Our goal is a crystal with a maximum zone-centre phonon frequency without LO shift of 331.2 cm⁻¹, within 6.0 cm⁻¹, among 8 crystals of space group I-42m that contain phosphorus. With PBEsol in the unnamed code, we calculate one candidate at a time until we find one. Before starting, we gather the mean nearest-neighbour distance of each candidate from earlier calculations in the following table.

```
candidate  mean nearest-neighbour distance (Å)
Cu3PS4                                  2.1607
Al4SbAsP2                               2.4358
Li3PS4                                  2.1941
Ga4SbAsP2                               2.4244
In4SbAsP2                               2.6098
Cu2AgPSe4                               2.3428
Au3PS4                                  2.2406
Ag3PS4                                  2.2347
```

For crystals of space group I-42m that contain phosphorus, earlier results suggest that a larger mean nearest-neighbour distance mostly goes with a lower maximum zone-centre phonon frequency without LO shift. This trend helps us decide which candidate to try next.

The calculation for Cu2AgPSe4, our first candidate, yields 356.9 cm⁻¹.

The result lies above the target. Following the rule of thumb, we pick a crystal whose mean nearest-neighbour distance is larger, namely Ga4SbAsP2 (2.4244 Å), and obtain 332.6 cm⁻¹.

This is the crystal we wanted, found after two runs.